# Adjustment of biaxial strain in the (0001) plane to a target density in CoIr2 (CdI2 type)

For CoIr2 (CdI2 type), the biaxial strain in the (0001) plane is sought at which the density equals 17.467 g/cm³ within a tolerance of 0.040 g/cm³. The calculations use PET-OMat-S in UPET. At settings other than 0, +1, +2 and +3 %, no runs could be done.

The first run, at 0 %, gives 18.234 g/cm³. It is known that stretching a crystal usually lowers its density. With the current value too high, the search therefore moves to +2 %, where the result is 17.701 g/cm³. By a linear estimate based on the last two runs, the target lies at about +2.9 %. The next run is therefore at +3 %, with the result 17.439 g/cm³. The value 17.439 g/cm³, obtained at +3 %, meets the target after three runs.